At what strain along [010] under uniaxial stress does VAlAg4O6 (F222) reach a density of 6.582 g/cm³, to within 0.005 g/cm³? To find out, we run PET-OMat-S calculations in UPET 0.3.1 at several settings. Only the following settings are available for runs: 0, +1, +2 and +3 %.

Running at 0 % first, we obtain 6.684 g/cm³. The result so far is too high. Since stretching a crystal usually lowers its density, the next run moves to +2 %, which gives 6.618 g/cm³. Going by a straight line through the two latest results, the target should be at roughly +3.1 %. So we take +3 %, the nearest available, and obtain 6.584 g/cm³. The result falls within the tolerance, which completes the search.